Here 8 aluminium-doped crystals are searched for a substitution energy of 1.683 eV, within 0.100 eV. SevenNet-l3i5 runs in SevenNet take them one after another. Below, the change in volume per atom of each candidate, taken from earlier calculations.

<table>
<tr><th>candidate</th><th>crystal structure</th><th>defect</th><th>change in volume (%)</th></tr>
<tr><td>YZn</td><td>CsCl type</td><td>Al-doped, cell of 32 atoms</td><td>0.22</td></tr>
<tr><td>ThRh2Si2</td><td>I4/mmm</td><td>Al-doped, cell of 25 atoms</td><td>0.84</td></tr>
<tr><td>MgZnSe2</td><td>R-3m</td><td>Al-doped, cell of 28 atoms</td><td>−0.26</td></tr>
<tr><td>CoSi2</td><td>R-3m</td><td>Al-doped, −2.25% biaxial strain in the (111) plane, cell of 24 atoms</td><td>2.79</td></tr>
<tr><td>SiGe3</td><td>P3m1</td><td>Al-doped, cell of 32 atoms</td><td>0.91</td></tr>
<tr><td>SiGe2Sn3N8</td><td>Imm2</td><td>Al-doped, cell of 28 atoms</td><td>−1.05</td></tr>
<tr><td>Ni2Si3</td><td>P6_3/mmc</td><td>Al-doped, cell of 30 atoms</td><td>2.38</td></tr>
<tr><td>HfNi2Si2</td><td>I4/mmm</td><td>Al-doped, cell of 25 atoms</td><td>1.36</td></tr>
</table>

Among aluminium-doped crystals, those with a larger change in volume per atom mostly have a higher substitution energy, according to earlier results. The choice follows that.

1. To begin, Al-doped ThRh2Si2 was calculated. It gives 0.214 eV.
2. The last result is below the target, so the search moves to a larger change in volume per atom. Al-doped Ni2Si3, with 2.38 %, gives 1.667 eV.

The search ends here, after two runs. This crystal is the one sought.